Which biaxial strain in the (0001) plane yields the wanted band gap for ScAgO2 (P6_3/mmc)

The band gap of ScAgO2 (P6_3/mmc) should come to 2.17 eV, within 0.01 eV. The biaxial strain in the (0001) plane that achieves this is sought with vdW-DF-cx in SIESTA. The available settings are -1, -0.5, 0, +0.5 and +1 %, and nothing in between can be run.

The first run, at 0 %, gives 2.15 eV.

Below target. A second run at +1 % is needed to see the direction, and it gives 2.21 eV.

From the last two runs, a linear estimate gives roughly +0.33 %. +0.5 % is the nearest setting on offer, and it yields 2.18 eV.

Close enough to 2.17 eV. The search stops after three runs.